### Setting the volume per atom of In2PN (P3m1) by varying the pressure

At what pressure does the volume per atom of In2PN (P3m1) reach 20.629 Å³, to within 0.040 Å³? We answer this with PBE calculations in Quantum ESPRESSO. Calculations are available only at 0, 1, 2 and 3 GPa, so the answer has to be one of these settings.

At 0 GPa, the starting point, the result is 20.904 Å³.

2 GPa is the next choice: the value is too high, and pressure lowers the volume per atom. It yields 20.394 Å³.

From a straight line through the two latest points, the target should lie at roughly 1.1 GPa. A run at 1 GPa, the nearest setting to this, yields 20.640 Å³.

This is within the tolerance, so the search ends here.